## Finding the strain along [100] under uniaxial stress at which SrCa2F6 (I4/mmm) reaches a target band gap

This section seeks the strain along [100] under uniaxial stress that brings the band gap of SrCa2F6 (I4/mmm) to 6.992 eV, within 0.003 eV. The calculations are done with PBEsol in Quantum ESPRESSO. Within this work, runs are possible at -1.5, 0, +1.5 and +3 % and at no other settings.

With -1.5 % as the first setting, the result is 7.000 eV. A value that is too high at an end of the range leaves just one direction to go. So the search moves to +1.5 %. This run gives 6.953 eV. Since the results at -1.5 % and +1.5 % bracket the target, 0 % is tried next and gives 6.992 eV. The tolerance is satisfied at this point, which concludes the search.